Tuning the biaxial strain in its plane to reach a chosen electron affinity for MoS2 (single layer)

The exercise asked at which biaxial strain in its plane the electron affinity of MoS2 (single layer) reached 4.35 eV, within 0.03 eV. Calculations with PBE in CP2K were used to answer it. Runs could be carried out only at -1.6, -0.8, 0, +0.8 and +1.6 %, so the search was restricted to these settings.

The search started with a run at 0 %, which gave 4.20 eV. Too low, but one run alone did not reveal which way to move. A run at -0.8 % followed and gave 4.06 eV. A straight line through the last two runs reached the target at about +0.86 %. The nearest available setting was +0.8 %, which gave 4.33 eV. This fell within the tolerance, so the search was complete after three runs.